We sought to identify which of 11 crystals that contain gallium has a band gap of 1.4 eV, to within 0.1 eV, by calculating the band gap of one candidate at a time with vdW-DF-C09 in SIESTA. The table below gives the mean nearest-neighbour distance of every candidate as known from previous calculations.

| candidate | mean nearest-neighbour distance (Å) |
|---|---|
| Ga2In4Sb5P (P3m1) | 2.686 |
| Lu2GaInO6 (P-3m1) | 2.146 |
| Mg10GaBi (C2) | 3.101 |
| Ga3AlAs4 (P-43m) | 2.474 |
| Ga2Se3 (R-3m) | 2.571 |
| Ga6AsP5 (P3m1) | 2.388 |
| GaBP2 (P3m1) | 2.096 |
| AlGaSe5 (I-4) | 2.489 |
| Ga2O3 (P3_121) | 1.828 |
| LiGaAs2O7 (C2) | 1.770 |
| GaIn4Sb5 (I-4) | 2.758 |

Among crystals that contain gallium, earlier results show that a larger mean nearest-neighbour distance generally goes with a smaller band gap. This trend guided the choice of candidates.

Mg10GaBi was calculated first, with a band gap of 0.0 eV. With the result below the target, the search moved to Ga6AsP5, whose mean nearest-neighbour distance is smaller at 2.388 Å, and obtained 1.0 eV. Joining the last two results by a straight line gives a mean nearest-neighbour distance of approximately 2.103 Å for the target. The candidate nearest to this, GaBP2 (2.096 Å), returned 0.3 eV. Contrary to the rule of thumb, the value for GaBP2 lies further from the target, so the mean nearest-neighbour distance is not all that matters. The search was continued. To raise the value, a candidate with a smaller mean nearest-neighbour distance was selected. LiGaAs2O7, with 1.770 Å, gave 2.4 eV. Linear estimation from the two most recent results points to a mean nearest-neighbour distance of about 1.925 Å. Among the remaining crystals, Ga2O3, with 1.828 Å, is closest and gave 1.4 eV. This crystal thus satisfies the target of 1.4 eV and concludes the search.